Locating a desired mean nearest-neighbour distance among crystals of space group P-31m

Using rev-vdW-DF2 in CP2K, the mean nearest-neighbour distance was computed candidate by candidate to find, among 12 crystals of space group P-31m, one at 2.8575 Å within 0.0400 Å.

The previously known mean atomic mass of the candidates is tabulated below.

| candidate | mean atomic mass (u) |
|---|---|
| ScI3 | 106.41 |
| SbI3 | 125.62 |
| PbSb2O6 | 60.75 |
| GeSn2Se6 | 87.10 |
| Li2HfF6 | 34.04 |
| CaSb2O6 | 42.18 |
| YI3 | 117.40 |
| BiI3 | 147.42 |
| AsI3 | 113.91 |
| AlPbTe3 | 123.40 |
| Pt2SnS6 | 77.91 |
| AlGeTe3 | 96.48 |

Candidates were chosen according to earlier findings for crystals of space group P-31m, in which a higher mean atomic mass mostly accompanied a larger mean nearest-neighbour distance. The search started with YI3 and obtained 3.0323 Å. Since the value exceeded the target, the next candidate was chosen with a lower mean atomic mass. The calculation for ScI3 (106.41 u) yielded 2.8896 Å. This value fell within the tolerance, so the crystal was accepted and the search was concluded.